Finding the biaxial strain in the (001) plane at which Co3SnC (Pm-3m) reaches a wanted density

Here I determine the biaxial strain in the (001) plane at which Co3SnC (Pm-3m) reaches a density of 9.458 g/cm³, within 0.030 g/cm³, by calculation with WC in SIESTA. Runs are only possible at -2.4, -1.2, 0, +1.2 and +2.4 %.

I start at +1.2 %, which gives 9.065 g/cm³. So far the value is too low. From physics, stretching a crystal usually lowers its density. I therefore continue with 0 %, and the result is 9.200 g/cm³. A linear estimate from the last two runs puts the target at about -2.3 %. I use the nearest setting, -2.4 %, and obtain 9.470 g/cm³. The result lies within the tolerance, and I end the search.